Calculations with PBE+D3(BJ) in VASP 6.6.1, one candidate at a time, are used to find which of 12 crystals of two elements has a mean nearest-neighbour distance of 2.55 Å, allowing 0.04 Å. The following table gives the known mean atomic mass for every candidate.

| candidate | mean atomic mass (u) |
|---|---|
| AuSn3 (Fm-3m) | 138 |
| CdBr2 (R-3m) | 91 |
| InP (wurtzite) | 73 |
| LuAg (CsCl type) | 141 |
| CuI (wurtzite) | 95 |
| CuSe3 (P4/mmm) | 75 |
| PdBi2 (I4/mmm) | 175 |
| MgS (zinc blende) | 28 |
| ZrSe2 (CdI2 type) | 83 |
| MnO2 (Pnnm) | 29 |
| TiN (I4/mmm) | 31 |
| SnTe5 (Cmcm) | 126 |

Among crystals of two elements, the mean atomic mass and the mean nearest-neighbour distance tend to rise together in earlier results, so a higher mean atomic mass points to a larger mean nearest-neighbour distance. This helps decide where to look.

The calculation begins with SnTe5 and returns 3.05 Å.

Since the value is above the target, the search moves to a crystal with a lower mean atomic mass, namely InP (73 u), which gives 2.55 Å.

This result is close enough to the target of 2.55 Å, which makes this crystal the one sought.